Let us ask at what biaxial strain in the (0001) plane the mean nearest-neighbour distance of MoSe2 (R3m) equals 2.5352 Å, allowing a tolerance of 0.0010 Å. The answer comes from calculations with PBE+D3(BJ), made in GPAW. For this question the available settings are -1, 0, +1 and +2 %, and the answer must be drawn from among them.

A first calculation at +2 % yields 2.5393 Å. The value so far is too high. Since stretching a crystal usually moves its atoms apart, the next setting lies on the side that corrects this, and it is +1 %. It gives 2.5323 Å. Neither +1 % nor +2 % gives a result within the tolerance, although the target of 2.5352 Å lies between them and they are neighbours among the available settings. Of the two, +1 % is closer, at 2.5323 Å. Drawing a straight line between the two results, one reaches the target at about +1.4 %.